Screening films that contain arsenic for a target ionisation energy

Which of 10 films that contain arsenic has an ionisation energy of 4.99 eV, to within 0.03 eV? The ionisation energy is calculated with PBE+D4 in VASP, one candidate at a time. It should be borne in mind that the atomic positions and cell shapes come from a prior relaxation with PBEsol.

The following table lists the band gap of the candidates, as found in earlier calculations.

| candidate | crystal structure | film | band gap (eV) |
|---|---|---|---|
| AlBBiAs(11-20) | R3m | 3.9 Å | 1.1 |
| InAs(110) | – | 9 Å, As at the surface | 0.9 |
| In3Sb2As(010) | Imm2 | 13.5 Å | 0.4 |
| LiInAsCl(11-20) | R3m | 4.2 Å | 2.2 |
| GaAlAs2(11-20) | P3m1 | 6.0 Å | 0.8 |
| In2AsP(11-20) | R3m | 6.3 Å | 0.5 |
| In2SbAs(110) | – | 9 Å, Sb at the surface | 0.6 |
| GaIn2SbAs2(11-20) | P3m1 | 6.5 Å | 0.3 |
| GaAs(11-20) | wurtzite | 12.0 Å | 1.1 |
| In2AsN(110) | – | 9 Å, N at the surface | 0.2 |

We are guided by earlier results for films that contain arsenic: within this group, a larger band gap mostly goes with a higher ionisation energy.

The search opens with In3Sb2As(010), which gives 4.55 eV.

That is too low, so we turn to a crystal with a larger band gap: GaAs(11-20), whose band gap is 1.1 eV. It gives 4.99 eV.

With this result we have found the crystal sought, and the search ends.